Search for BaZrO3 (cubic perovskite): at what share of O replaced by N is the lattice parameter a equal to 4.197 Å, within 0.001 Å? Each run is a PBEsol calculation in Quantum ESPRESSO. Runs are available only at 0, 4.76, 8.33 and 16.67 %.

Run 1 at 4.76 % gives 4.193 Å. The value is below the target. With one run the direction is not known, so the second run is at 16.67 %. Result: 4.213 Å. By a straight line through the last two results, the target lies near 7.1 %. So the next run is at 8.33 %. It gives 4.197 Å. This is within the tolerance. The search ends.

The table below gives every run described above, in order.

```
share replaced (%)  a (Å)
4.76                4.193
16.67               4.213
8.33                4.197
```